# The mean nearest-neighbour distance of crystals of two elements: a search for a target value

The task is to find, among 13 crystals of two elements, a crystal with a mean nearest-neighbour distance of 2.1309 Å, give or take 0.0400 Å. Calculations with PET-OMat-S, carried out in UPET, are made for one candidate after another.

We already have the mean atomic mass for all candidates, and it is listed below.

\begin{tabular}{lrr}
\hline
candidate & structure & mean atomic mass (u) \\
\hline
CrBe12 & I4/mmm & 12 \\
Ti8C5 & R-3m & 34 \\
LuMg & CsCl type & 100 \\
NbAs2 & Pa-3 & 81 \\
La2Pb & P6\_3/mmc & 162 \\
IrTe2 & Pa-3 & 149 \\
Li3Mn & P4/mmm & 19 \\
ZnCu6 & R-3m & 64 \\
SiGe & Cm & 50 \\
BAs & wurtzite & 43 \\
Ge7Sn & Pmm2 & 78 \\
YS & P6\_3/mmc & 60 \\
VMo3 & Cmmm & 85 \\
\hline
\end{tabular}

Among crystals of two elements, a higher mean atomic mass has mostly gone together with a larger mean nearest-neighbour distance in earlier results, and the search uses this to decide which candidate to try.

For the first candidate, La2Pb, the mean nearest-neighbour distance is found to be 3.3729 Å. Because the last value is too high, the next candidate should have a lower mean atomic mass. CrBe12, at 12 u, is chosen and yields 2.1419 Å. Because this result meets the target of 2.1309 Å within the tolerance, this crystal is the one the search was after.